Strain along [0001] under uniaxial stress and the volume per atom of Sb (R-3m)

Calculations with PBEsol in VASP are used to find the strain along [0001] under uniaxial stress at which Sb (R-3m) attains a volume per atom of 30.294 Å³, to within 0.040 Å³. Runs can be carried out at -2.4, -1.2, 0, +1.2 and +2.4 %, and at no other setting.

The opening run is made at 0 % and gives 29.878 Å³. It is known that stretching a crystal usually gives it more volume. As the result so far is too low, the search moves to +2.4 %, where the value is 30.295 Å³.

With the result inside the tolerance, the search is complete after two runs. Between the calculated points, the exact target of 30.294 Å³ corresponds to roughly +2.39 %.